The aim here is to find the biaxial strain in the (001) plane at which the maximum atomic spin moment of Mn2SeO (P-4m2) reaches 3.785 μB, to within 0.006 μB. This was done with calculations using PBEsol in SIESTA 5.4.2. The calculations were limited to the settings -2, -1, 0, +1 and +2 %. Any answer therefore refers to one of these values rather than to a point in between.

At -2 %, the first calculation gives 3.694 μB. The first run used the setting at one end of the available range, and the value it gave was too low. This meant that only the settings on one side of it were left to try, so the next run used -1 %, which gave 3.719 μB.

A linear estimate from the last two runs puts the target at roughly +1.6 %, so the next run was at +2 %, the closest setting available. It gives 3.811 μB. The last two runs, joined by a straight line, point to about +1.2 %. At +1 %, the closest setting to that, the value is 3.782 μB. This is close enough to 3.785 μB to meet the tolerance, and so the search ended.

The following table brings together all of the runs, listed in the order they were completed.

```
strain (%)  max. spin moment of an atom (μB)
-2                                     3.694
-1                                     3.719
2                                      3.811
1                                      3.782
```